### Setting pressure for a target minimum direct gap in HfGeO4 (I4_1/a)

This entry seeks the pressure at which HfGeO4 (I4_1/a) has a minimum direct gap of 7.30 eV. A deviation of 0.02 eV is accepted. The runs use PBE0@PBE in GPAW 26.7.0. Before these calculations, all structures were relaxed with r2SCAN. Runs are available only at the following settings: 0, 5, 10 and 20 GPa.

The first run, at 0 GPa, gives 7.11 eV. The opening run used the extreme setting at one end. Its value lay below the target. The remaining candidates all lie on one side of it. Of these, 10 GPa comes next. It yields 7.40 eV. A straight line through the last two runs reaches the target at about 6.6 GPa. The nearest available setting is 5 GPa. It gives 7.30 eV. The result matches the target of 7.30 eV within the tolerance. The search stops after three runs.